The question is which biaxial strain in the (0001) plane gives InAg3Au (R3m) a volume per atom of 17.301 Å³, to within 0.060 Å³. I answered it with PBEsol calculations in VASP. Runs are only available at -3, -1.5, 0, +1.5 and +3 %.

At 0 % the result is 17.883 Å³. So far the result is too high. Because stretching a crystal usually gives it more volume, the setting moves to -1.5 %, which gives 17.599 Å³. A straight line through the last two runs reaches the target at about -3.1 %. The nearest available setting is -3 %, which gives 17.313 Å³. That meets the target of 17.301 Å³ within the tolerance, so no further runs are needed.

For reference, here are all the runs in the order they were made.

| strain (%) | volume per atom (Å³) |
|---|---|
| 0 | 17.883 |
| -1.5 | 17.599 |
| -3 | 17.313 |